Target: a band gap of 6.63 eV for ZrSiO4 (I4_1/amd), within 0.02 eV. Setting to vary: biaxial strain in the (100) plane. Each value is calculated with HSE06@PBE in GPAW. The atomic positions and cells were first relaxed with PBE. Only -1.5, 0, +1.5 and +3 % can be used as settings.

First run: 0 %. Result: 6.74 eV. This is too high. One run does not show which way to go. So a second run is made at -1.5 %. It gives 6.85 eV. The last two runs define a straight line. It meets the target at roughly +1.5 %. At +1.5 %, the nearest setting, we get 6.62 eV. The tolerance is met, and no further run is needed.